Screening of crystals that contain indium for a given mean nearest-neighbour distance

Candidates are taken from 9 crystals that contain indium and calculated one by one with Quantum ESPRESSO at the PBEsol level, until one has a mean nearest-neighbour distance within 0.030 Å of 2.156 Å.

The candidates and their known mean atomic mass:

```
candidate        structure  mean atomic mass (u)
GaInCu2W4O16            C2                 54.29
Ga4InSb3As2          I-4m2                 90.88
InCuTeS                 Cc                 84.51
In2Pd         antifluorite                112.02
AlIn3As4                Pm                 83.89
GaInN2                C2/m                 53.14
In6WO12                R-3                 56.04
Ti2InN            P6_3/mmc                 56.14
In6Br3N              Fm-3m                 94.26
```

For crystals that contain indium, earlier results indicate that the mean nearest-neighbour distance is mostly larger where the mean atomic mass is higher. Candidates are selected accordingly.

1. First calculated: In6Br3N, with a mean nearest-neighbour distance of 2.742 Å.
2. Since the value is above the target, GaInN2 is chosen for its lower mean atomic mass (53.14 u). Result: 2.170 Å.

This crystal is the one that was looked for.